This search goes through 8 crystals of space group C2/m that contain oxygen, calculating the minimum direct gap of each in turn with r2SCAN+D4 in the unnamed code, until one reaches 3.14 eV within 0.10 eV.

The volume per atom of each candidate is known from earlier calculations, as listed below.

| candidate | volume per atom (Å³) |
|---|---|
| Ba2Cu2O3 | 20.89 |
| Ga2O3 | 10.41 |
| ZnCd3O4 | 12.07 |
| In2O3 | 12.16 |
| H4C9N2O | 9.64 |
| Li3Al2GaO6 | 8.19 |
| Al2Ga2SiO8 | 10.00 |
| MgZn4O5 | 9.55 |

Guiding the choice is a trend from earlier results for crystals of space group C2/m that contain oxygen: those with a larger volume per atom mostly have a smaller minimum direct gap.

With Li3Al2GaO6 as the starting point, the result is 6.49 eV. Since the result exceeds the target, ZnCd3O4 follows, with a larger volume per atom of 12.07 Å³, and yields 0.31 eV. Drawing a straight line through the last two points suggests a volume per atom of roughly 10.29 Å³, so Ga2O3 (10.41 Å³) is next. It gives 3.13 eV. After three runs, Ga2O3 gives 3.13 eV, which meets the target of 3.14 eV.